# Locating the share of Si replaced by Ga at which Si5Ge (Pm) attains a prescribed lattice parameter a

This section follows a search for the share of Si replaced by Ga that gives Si5Ge (Pm) a lattice parameter a of 6.7361 Å, within 0.0010 Å, the lattice parameter a being calculated with PBEsol in GPAW. Only the settings 0, 2.5, 5 and 10 % are open to calculation, which means that the value in question has to be located within this fixed set.

The first run, at 0 %, gives 6.7064 Å. Since the first run used a boundary setting and fell short of the target, there was no choice about the direction in which to proceed. The following run, with 2.5 %, gave 6.7067 Å. Since the last step moved towards the target without reaching it, the setting is carried on to 10 %, which yields 6.7363 Å. The run at 10 % gives 6.7363 Å, which lies within the tolerance, so 10 % is the answer.